At what strain along [010] under uniaxial stress does the transverse strain of GaInAsN (Pm) come to 0.269 %, within 0.030 %? To find out, we ran PBEsol calculations in VASP at several settings. Because runs can only be done at -1, -0.5, +0.5 and +1 %, the question has to be settled at one of these settings.

The search begins at +0.5 %, where the value is −0.128 %. Our current value is too low. Physics points the way here: a crystal that is stretched in one direction usually shrinks across it. Following that, we moved to −0.5 % and obtained 0.131 %. A straight line through the last two runs reaches the target at about −1.03 %. The nearest available setting is −1 %, and it gives 0.267 %. This meets the tolerance, and the search is finished.

Below, each run mentioned in the text appears once, in the same order as it was made.

```json
[
  {"strain (%)": 0.5, "transverse strain (%)": -0.128},
  {"strain (%)": -0.5, "transverse strain (%)": 0.131},
  {"strain (%)": -1, "transverse strain (%)": 0.267}
]
```